# Setting the biaxial strain in the (100) plane to reach a chosen volume per atom in Sc3Al2N5 (C2/m)

The aim is to find the biaxial strain in the (100) plane that gives Sc3Al2N5 (C2/m) a volume per atom of 9.692 Å³, to within 0.030 Å³. We run calculations with PBEsol in VASP to find it. Only the following settings are possible for the runs: -4.5, -3, -1.5 and 0 %.

The first run is at 0 %. It gives 10.119 Å³.

The result was too high, so the setting had to change. From physics, stretching a crystal usually gives it more volume. This points to -3 %, which gave 9.680 Å³. This is within the tolerance, and the search is finished.